Tuning the mean nearest-neighbour distance of Al4Ni15Ge (P4/mmm) by shear strain between [110] and [001]

The mean nearest-neighbour distance of Al4Ni15Ge (P4/mmm) is to reach 2.506 Å, within 0.001 Å, by a suitable choice of shear strain between [110] and [001]. Calculations with CHGNet 0.3.0 in the chgnet package find it. The search is restricted to 0, +0.75, +1.5 and +2.25 %, since no other settings can be run.

We begin at 0 % and obtain 2.513 Å. Result of the first run: too high, at the end of the range. Hence the search continues on the one remaining side, with +1.5 %, which gives 2.500 Å. By a straight line through the last two runs, the target lies at about +0.81 %. Running +0.75 %, the closest available, yields 2.506 Å. This is within the tolerance, and the search stops here, after three runs.